Locating the strain along [100] under uniaxial stress at which VSiGe (Fdd2) attains a target volume per atom

At which strain along [100] under uniaxial stress does VSiGe (Fdd2) attain a volume per atom of 13.75 Å³ (tolerance 0.01 Å³)? This is addressed with PET-OMat-S calculations performed in UPET 0.3.1. Calculations are available only at the following settings: -0.75, 0, +0.75 and +1.5 %.

An initial run at 0 % gives 13.81 Å³.

It is known that stretching a crystal usually gives it more volume. As the value so far is too high, the search moves to -0.75 %, which gives 13.75 Å³. This meets the target of 13.75 Å³ within tolerance, and the search stops.